# La4AlCuO8 (C2/m): finding the biaxial strain in the (010) plane that gives a chosen minimum direct gap

At what biaxial strain in the (010) plane does the minimum direct gap of La4AlCuO8 (C2/m) reach 1.183 eV, within 0.030 eV? Calculations with PBE+U in SIESTA answer this question. A separate relaxation with PBEsol supplied the crystal structures. Calculations can be run only at the settings -2.4, -1.2, 0, +1.2 and +2.4 %.

Starting at -1.2 %, we obtain 0.837 eV. The value falls short of the target. To learn the direction, we try -2.4 %, which gives 0.664 eV. A straight line through the last two runs reaches the target at about +1.2 %. The nearest available setting is +1.2 %, and it gives 1.171 eV. With this result the target is met within the tolerance. In total the search took three runs.